There are 13 crystals that contain thallium. We need one with a mean nearest-neighbour distance of 2.38 Å within 0.04 Å. Each candidate is run separately with PBEsol in VASP 6.6.1.

The mean atomic mass of each candidate is already known:

\begin{tabular}{lrr}
\hline
candidate & structure & mean atomic mass (u) \\
\hline
NaTlGeF6 & F-43m & 46.00 \\
ScTi2TlS6 & Pmm2 & 53.74 \\
KTlCl2 & P-3m1 & 78.59 \\
LuYTl6 & P4/mmm & 186.27 \\
In3TlP4 & P3m1 & 84.09 \\
AlTl5Bi6 & I4/mmm & 191.90 \\
Ga2Tl2Te3Se & Pma2 & 126.25 \\
Tl2SnSe3 & P-1 & 127.40 \\
K2Li3TlI3Br3 & Cm & 76.98 \\
TlAgSe2 & R-3m & 117.55 \\
Ti2GaTlS6 & Pmm2 & 56.22 \\
La3Zn2Tl & P-3m1 & 125.31 \\
CsKTlAgCl6 & P4/nmm & 69.70 \\
\hline
\end{tabular}

The choice follows a trend seen in earlier results. For crystals that contain thallium, those with a higher mean atomic mass mostly have a larger mean nearest-neighbour distance. First candidate: La3Zn2Tl. Its mean nearest-neighbour distance is 3.23 Å. Above target. Next candidate: ScTi2TlS6, whose mean atomic mass is lower at 53.74 u. Result: 2.40 Å. That matches the target of 2.38 Å. This is the crystal sought.